## Screening films with (100) faces by ionisation energy

We calculate the ionisation energy of 14 films with (100) faces with r2SCAN in VASP, one candidate at a time, until one comes within 0.2 eV of 7.3 eV. Before these calculations, the crystal structures had been relaxed with PBE.

For reference, the candidates and their band gaps from earlier calculations are:

| candidate | crystal structure | film | band gap (eV) |
|---|---|---|---|
| NaAlGe(100) | P4/nmm | 4.2 Å | 0.3 |
| In5Sb4As(100) | I-4m2 | 9.3 Å | 0.8 |
| Si2GeSnC2(100) | I-4m2 | 3.5 Å | 0.3 |
| SiGe5(100) | Imm2 | 6.1 Å, H-capped | 1.6 |
| Ga2O3(100) | C2/m | 12.1 Å | 2.6 |
| SnPb4Se5(100) | I4/mmm | 4.4 Å | 1.6 |
| AgInTe2(100) | P-42_1m | 3.7 Å | 0.8 |
| TiO2(100) | rutile | 13.9 Å | 2.6 |
| ZrGeO4(100) | Cmmm | 13.2 Å | 1.5 |
| VAlO4(100) | I-4m2 | 7.4 Å | 1.6 |
| Al2GaAs3(100) | – | 8 Å, As at the surface | 1.5 |
| NbVO5(100) | Pmn2_1 | 5.6 Å | 2.4 |
| Al2SeS(100) | Pmn2_1 | 9.4 Å | 1.3 |
| Cs2SnCl6(100) | Fm-3m | 3.8 Å | 3.4 |

For films with (100) faces, earlier calculations suggest that band gap and ionisation energy tend to rise together. The choice of the next candidate follows this trend.

For SiGe5(100), the first candidate, we get 4.8 eV.

The result is below the target. Next is Ga2O3(100), whose band gap is larger at 2.6 eV, and it comes out at 7.4 eV.

That matches 7.3 eV within the tolerance, so this crystal is the one, found after two runs.